The task is to find which of 12 crystals of space group P-6m2 that contain nitrogen has an elastic constant C12 of 199 GPa, within 3 GPa. The elastic constant C12 is calculated for one candidate at a time, with PET-MAD-S 1.6 in UPET.

Earlier calculations supply the formation energy. The table gives it for every candidate.

\begin{tabular}{lr}
\hline
candidate & formation energy (eV/atom) \\
\hline
HfNb2WN4 & -1.1509 \\
Ta4NbN5 & -1.3534 \\
Ta2WCN2 & -0.7341 \\
HfInN2F & -1.0625 \\
TaW2CN2 & -0.5863 \\
TaMoN2 & -0.7317 \\
Sc2AgGeN4 & -0.6900 \\
ZrHfNb2N4 & -1.6541 \\
Ta2NbCN2 & -1.0713 \\
La2HfS2N2 & -1.6960 \\
HfTaNb2N4 & -1.4759 \\
NbW2CN2 & -0.6094 \\
\hline
\end{tabular}

Among crystals of space group P-6m2 that contain nitrogen, a higher formation energy mostly goes with a higher elastic constant C12. Earlier results show this. The choice of candidate follows from it.

The search starts with HfInN2F. The result is 211 GPa.

Too high. The next pick is HfNb2WN4, whose formation energy is lower, at -1.1509 eV/atom. The result is 199 GPa.

This crystal is the one sought. The search ends.